We look for the biaxial strain in the (100) plane that brings the mean nearest-neighbour distance of CaFeSi2O6 (C2/c) to 1.7402 Å, within 0.0005 Å, using PBEsol calculations in Quantum ESPRESSO 7.5. We can compute the crystal only at -2, -1, 0, +1 and +2 %.

Starting at 0 %, we get 1.7381 Å.

The value so far is too low. Since stretching a crystal usually moves its atoms apart, the next run moves to +1 %, which gives 1.7405 Å.

The value falls inside the tolerance around the target, which ends the search after two runs.